The question was at which biaxial strain in the (111) plane the volume per atom of NaI (rock salt) would be 33.976 Å³, with a tolerance of 0.040 Å³. It was answered by runs with TPSS in VASP 6.6.1. At no setting other than -1, -0.5, 0, +0.5 and +1 % was a run possible.

The search began at 0 %, where the calculation gave 34.375 Å³.
It was known that stretching a crystal usually gives it more volume. As the value was too high, -0.5 % was chosen next, and it gave 34.175 Å³.
A linear estimate from the last two runs gave about -1.00 %, and the calculation was therefore made at -1 %, the nearest setting, yielding 33.979 Å³.
With this value inside the tolerance, the search was complete after three runs.